Searching over the strain along [0001] under uniaxial stress for a wanted minimum direct gap of P (R-3m)

Our goal is a minimum direct gap of 4.108 eV for P (R-3m), within 0.010 eV, and the setting we can change is the strain along [0001] under uniaxial stress. We find it by running HSE06+D3 calculations in VASP. Only the following settings are open to us for calculations: -1.2, 0, +1.2 and +2.4 %. Any answer must come from one of these.

We begin at -1.2 %. This first run gives 4.040 eV.
A value that is too low at an extreme setting narrows the search a good deal: only the settings on one side are left. Following this, we move on to +1.2 %. The calculation gives 4.135 eV.
A straight line through the last two runs reaches the target at about +0.5 %. The nearest setting available is 0 %, and it gives 4.083 eV.
The search ends without a matching setting. The target of 4.108 eV lies between the results for 0 % and +1.2 %, which are neighbouring settings, but neither result is within the tolerance. The closer of the two is 0 %, with 4.083 eV. A straight line between the two results would reach the target at about +0.6 %.